Exercise: which of 11 crystals of space group I-42m has a band gap of 3.30 eV, within 0.10 eV? The band gap is calculated with PBE in CP2K, one candidate at a time. From earlier calculations, the candidates have the following values of mean nearest-neighbour distance.

\begin{tabular}{lr}
\hline
candidate & mean nearest-neighbour distance (Å) \\
\hline
GaCd2CuS4 & 2.3977 \\
SrCaTi2O6 & 2.0878 \\
In4SbAs2P & 2.6584 \\
BaSrTa2N2O4 & 2.2065 \\
ZrHf2TiO8 & 1.9785 \\
Hf3TiO8 & 1.9736 \\
CdCu2SiTe4 & 2.6350 \\
Zn4TeSeS2 & 2.4443 \\
Hf3SnS8 & 2.5074 \\
TiZnCu2Se4 & 2.4488 \\
KLaTi2O6 & 2.1050 \\
\hline
\end{tabular}

Guide: in earlier results for crystals of space group I-42m, the band gap is mostly smaller where the mean nearest-neighbour distance is larger. The first candidate is Zn4TeSeS2, with a band gap of 1.18 eV. Since the value is too low, ZrHf2TiO8 follows, its mean nearest-neighbour distance being smaller at 1.9785 Å. It yields 3.32 eV. The search ends here: this crystal is the one sought, after two runs.